Searching crystals of three elements for a chosen band gap

Which of 11 crystals of three elements has a band gap of 6.3 eV, within 0.2 eV? We calculate the band gap for one candidate at a time with PBE0@PBE in GPAW. PBEsol was used for the relaxation that preceded these calculations.

The mean atomic mass is already known for each candidate.

| candidate | structure | mean atomic mass (u) |
|---|---|---|
| AgAuI2 | R3m | 139.66 |
| B2SbP | R3m | 43.59 |
| MgSiO3 | R32 | 20.08 |
| Ga3P2N | Cc | 47.52 |
| Mg3CdO4 | Amm2 | 31.17 |
| Li4ZrO4 | Cmcm | 20.33 |
| ZrHf3O8 | Pmm2 | 62.89 |
| SiGeO4 | P6_3mc | 27.45 |
| Al3GaS6 | R3 | 34.30 |
| Ca3AsBr3 | Pm-3m | 62.12 |
| Si3SnO8 | P2 | 27.58 |

A guide for crystals of three elements: when the mean atomic mass is higher, the band gap is mostly smaller. Earlier results show this. The first candidate is Mg3CdO4. Its band gap comes out as 4.0 eV. That is too low. So we take a crystal with a lower mean atomic mass: Li4ZrO4, at 20.33 u. It gives 6.9 eV. This lies above the target. We move to a higher mean atomic mass and pick Si3SnO8 (27.58 u). It gives 6.4 eV. This is the crystal we looked for.